The task is to find, among 10 crystals of space group Pm that contain nitrogen, a crystal with a density of states near the Fermi level of 0.55 states/eV per atom, give or take 0.02 states/eV per atom. We compute the candidates one by one with PBEsol in Quantum ESPRESSO.

The table lists the volume per atom of each candidate from earlier calculations.

| candidate | volume per atom (Å³) |
|---|---|
| AlGa3As3N | 19.28 |
| Ga4AsPN2 | 15.76 |
| Al3InSbN3 | 15.86 |
| CrMo3CN3 | 9.46 |
| GaIn3SbN3 | 18.88 |
| NbMoCN | 10.43 |
| Ta2NbCN2 | 11.47 |
| ZrHf3C2N2 | 11.94 |
| NbW2CN2 | 10.99 |
| NbWCN | 11.38 |

In crystals of space group Pm that contain nitrogen, a lower density of states near the Fermi level mostly goes with a larger volume per atom, according to earlier results. This guides the search. For NbWCN, the first candidate, the density of states near the Fermi level is 0.51 states/eV per atom. The value is below the target. We move to a smaller volume per atom and try NbMoCN (10.43 Å³), which gives 0.54 states/eV per atom. The result meets the target of 0.55 states/eV per atom, so this is our crystal.